## Among crystals that contain bromine, one crystal with the wanted bulk modulus

Here, 14 crystals that contain bromine are candidates for a bulk modulus of 31 GPa, with a tolerance of 2 GPa. Their bulk moduli are calculated singly with SevenNet-l3i5, run in SevenNet, until one fits. For each candidate, the formation energy is already known from previous calculations:

```
candidate             formation energy (eV/atom)
Mg4AsBr5 (P-62m)                          −1.260
Cu2BrCl (P3m1)                            −0.365
Li5Br4Cl (I4/mmm)                         −1.656
CsKSn2Br6 (P4/mmm)                        −1.282
Na6BrCl5 (Cmmm)                           −1.809
Cs2HfI3Br3 (R3m)                          −1.591
FeBiBr (Pmn2_1)                           −0.035
Ba2AsPBr2 (P1)                            −1.022
Rb6Br5Cl (C2/m)                           −1.811
Cs4NbTlBr12 (R-3m)                        −1.344
RbK2Ti3P3Br6 (P-62m)                      −1.169
ZnHgAsBr (P3m1)                           −0.280
HfTiBr6 (Fm-3m)                           −1.257
V2PtP2Br2 (C2/m)                          −0.624
```

Among crystals that contain bromine, previous calculations indicate that a higher formation energy usually goes with a higher bulk modulus. This trend informs which candidate to examine next. Beginning with HfTiBr6, the bulk modulus is found to be 36 GPa. Since the value is too high, the next candidate should have a lower formation energy. Cs4NbTlBr12, with −1.344 eV/atom, gives 7 GPa. With the value below the target, Mg4AsBr5 is chosen for its higher formation energy of −1.260 eV/atom. Its result is 31 GPa. This crystal fulfils the requirement, and no further candidates need to be examined.